## Screening sheets that contain germanium by ionisation energy

The question here is which of 11 sheets that contain germanium has an ionisation energy of 5.961 eV, within 0.080 eV. The ionisation energy is calculated one candidate at a time with r2SCAN+D3(BJ) in GPAW.

The table below lists the band gap of each candidate, taken from earlier calculations.

```
candidate,form,band gap (eV)
Ga2GePbTe2,single layer,0.2
CrGeTe3,2 layers,0.7
Ge3Sb2O9,single layer,4.7
GeI2,single layer,2.4
GeSnS4,single layer,1.7
GeSnSe4,2 layers,0.3
GeP,2 layers,1.3
Ge2CO2,2 layers,2.1
GeSn3S8,single layer,1.5
GeSnSe2S2,2 layers,0.5
CdGeBr6,single layer,1.9
```

For sheets that contain germanium, previous calculations suggest that a larger band gap usually goes together with a higher ionisation energy. The search made use of this trend. The first calculation is for GeSnSe2S2 and gives 6.088 eV. The value is too high. The next choice is therefore GeSnSe4, which has a smaller band gap of 0.3 eV, and its result is 6.047 eV. The result lies above the target, so Ga2GePbTe2 is tried next, as its band gap is smaller (0.2 eV). It gives 4.478 eV. At this point the search has to end. The results so far, read together with the rule we followed, point to a band gap somewhere between 0.2 eV and 0.3 eV, but there is no candidate left to try in that interval. Of the three runs, the one for GeSnSe4 came nearest, giving 6.047 eV.